Which of 16 crystals that contain molybdenum has a formation energy of -0.8671 eV/atom, within 0.0400 eV/atom? The formation energy is calculated with PBE+D3(BJ) in GPAW 26.7.0, one candidate at a time.

Earlier calculations give the volume per atom of each candidate:

| candidate | structure | volume per atom (Å³) |
|---|---|---|
| MoAsI | Pnma | 22.253 |
| WMoTe2Se2 | Pmn2_1 | 22.915 |
| ReMo3S8 | Pmm2 | 17.123 |
| VMo3Se3S5 | P3m1 | 17.975 |
| ZrMo2O8 | P-3m1 | 16.047 |
| Mo2TeS3 | P-3m1 | 18.817 |
| Re2Mo2TeSe5S2 | P3m1 | 19.303 |
| NbWMo2Se8 | Pmm2 | 19.974 |
| W3MoSe8 | P6_3/mmc | 19.780 |
| WMoS4 | Pmmn | 17.336 |
| W2Mo2Te7Se | Pm | 23.837 |
| HfMoS4 | Pm | 18.782 |
| VWMo2Te8 | Pm | 23.686 |
| VW2MoSe8 | P3m1 | 19.621 |
| Nb2Mo2Se7S | P3m1 | 20.064 |
| ReMoSn2S8 | P3m1 | 19.535 |

Guiding the choice is a trend from earlier results for crystals that contain molybdenum: those with a larger volume per atom mostly have a higher formation energy.

1. For W2Mo2Te7Se, the first candidate, the formation energy is -0.2215 eV/atom.
2. Too high. Turning to a smaller volume per atom, the next candidate is Nb2Mo2Se7S (20.064 Å³), which gives -0.7916 eV/atom.
3. From the last two results, a straight line points to a volume per atom near 19.564 Å³. Running ReMoSn2S8, at 19.535 Å³, gives -0.4066 eV/atom.
4. The result for ReMoSn2S8 moved away from the target, against the rule of thumb, so volume per atom is not all that counts. The search goes on. With the value too high, WMoS4 is tried next for its smaller volume per atom of 17.336 Å³. Result: -0.9940 eV/atom.
5. Drawing a straight line through the last two points suggests a volume per atom of roughly 17.811 Å³, so VMo3Se3S5 (17.975 Å³) is next. It gives -0.8871 eV/atom.

With a result matching -0.8671 eV/atom, this crystal is the one looked for. It took five runs.